Finding the thickness of a film with (10-10) faces that gives MgO (wurtzite) a chosen electron affinity

Here we search for one setting. What thickness of a film with (10-10) faces brings the electron affinity of MgO (wurtzite) to 2.918 eV? We accept any result within 0.004 eV. The runs use VASP with LDA. Keep in mind where the structures come from. They were relaxed earlier with PBEsol. We can only run the calculation at a fixed set of settings. These are 5.7, 8.6, 11.4 and 14.3 Å.

We begin with a run at 5.7 Å. It returns 2.977 eV.
We started at the extreme setting. The value was too high. So we can only move in one direction, and 11.4 Å comes next. It gives 2.917 eV.
That is within the tolerance, so the search ends.